### Finding the strain along [100] under uniaxial stress at which Co4Pd (Cmcm) reaches a target volume per atom

At which strain along [100] under uniaxial stress does Co4Pd (Cmcm) attain a volume per atom of 12.02 Å³ within 0.01 Å³? I address this question with MEAM in LAMMPS 22 Jul 2025. Only the settings -3, -1.5, 0, +1.5 and +3 % could be computed, so the answer has to be chosen from among them.

I start at 0 % and obtain 11.90 Å³.

At this point my result was too low. It is known that stretching a crystal usually gives it more volume, so the next setting I chose was +3 %, and it yielded 12.02 Å³. This matches the target of 12.02 Å³ within the tolerance, so I stopped the search after two runs.